Among 10 films that contain yttrium, which one has a band gap close to 3.291 eV? We accept anything within 0.100 eV. Each run is an r2SCAN calculation in VASP. We start from what earlier calculations give us. That is the mean nearest-neighbour distance of every candidate, listed below.

| candidate | crystal structure | film | mean nearest-neighbour distance (Å) |
|---|---|---|---|
| PaYO4(110) | I4_1/amd | 5.7 Å | 2.18 |
| YSc2In3N6(100) | C2/m | 20.9 Å | 2.28 |
| NaYS2(11-20) | R-3m | 6.0 Å | 2.68 |
| Ba2YNbO6(110) | Fm-3m | 11.9 Å | 2.16 |
| YOs2(10-10) | P6_3/mmc | 13.6 Å | 2.69 |
| YAg(110) | CsCl type | 15.2 Å | 3.05 |
| LuYO3(11-20) | P3m1 | 3.6 Å | 2.09 |
| YPtSb(110) | half-Heusler | 6.9 Å | 2.76 |
| YAlO3(11-20) | R-3c | 8.0 Å | 1.93 |
| YSe(001) | rock salt | 8.5 Å | 2.79 |

Earlier results give us a hint for films that contain yttrium. Those with a larger mean nearest-neighbour distance mostly have a smaller band gap. We let this guide the choice.

The first candidate is YAlO3(11-20). Its band gap comes out at 4.626 eV.

The value is above the target. Next comes a crystal with a larger mean nearest-neighbour distance: PaYO4(110), at 2.18 Å. Its result is 3.322 eV.

That is close enough to the target. This crystal is the one, and it took two runs to find.